### Searching crystals of space group P2 for a chosen band gap

The task is to find, among 12 crystals of space group P2, one with a band gap of 3.66 eV, give or take 0.20 eV. Each candidate is calculated in turn with r2SCAN in VASP. The geometries used here were relaxed in advance with PBEsol.

Each candidate comes with a known mean atomic mass:

```
candidate   mean atomic mass (u)
ZrSiGeO6                    32.0
NaInW2O8                    52.8
Cu2AgPt                    107.5
CdHgW2O8                    67.4
Lu2TaNbO8                   62.6
LiInW2O8                    51.5
Hf2TiTaO8                   59.5
ZnHgS2                      82.5
Sn2Sb                      119.7
YScTaNbO8                   44.6
HfTi2SnO8                   43.4
ZrHfNbMoO8                  48.9
```

For crystals of space group P2, the mean atomic mass and the band gap tend to move in opposite directions. Earlier results show that a higher mean atomic mass mostly means a smaller band gap. The search follows that hint.

1. The first calculation is for YScTaNbO8. It yields 4.18 eV.
2. That is too high, so the next candidate should have a higher mean atomic mass. The choice is LiInW2O8, whose mean atomic mass is 51.5 u. It gives 3.51 eV.

This crystal is the one the search was looking for.